### Formation energy of crystals of space group C2/m: search for a set value

We seek, among 15 crystals of space group C2/m, one whose formation energy is -2.90 eV/atom within 0.10 eV/atom, calculating the formation energy of one candidate at a time with r2SCAN in GPAW. Mean nearest-neighbour distance of the candidates, from earlier calculations:

| candidate | mean nearest-neighbour distance (Å) |
|---|---|
| HfPtSn2Se8 | 2.596 |
| Ge3SnTe4 | 2.965 |
| Al6CuRu2 | 2.580 |
| TaNbRe2 | 2.744 |
| Ta2O5 | 1.869 |
| CuAu2Sn3 | 2.706 |
| W3MoSi6Ge2 | 2.606 |
| TaNb3C4 | 2.229 |
| NbRe2Mo | 2.724 |
| Na6ZnSn2 | 2.964 |
| MnCo2Se4 | 2.429 |
| Pb4TeSe3 | 3.119 |
| Ge3Te2Se | 2.876 |
| Ge3SnO8 | 1.901 |
| Ti4Pb2O9F2 | 1.986 |

Earlier results for crystals of space group C2/m show that those with a larger mean nearest-neighbour distance mostly have a higher formation energy. This guides the choice among the candidates.

Starting with Na6ZnSn2, the formation energy comes out as -0.22 eV/atom. Too high, so a crystal with a smaller mean nearest-neighbour distance is next: Ge3SnO8, with mean nearest-neighbour distance 1.901 Å. It gives -1.81 eV/atom. The result exceeds the target. Next: Ta2O5, whose mean nearest-neighbour distance is smaller (1.869 Å). Result: -2.93 eV/atom. This meets the target of -2.90 eV/atom, so the search ends with this crystal.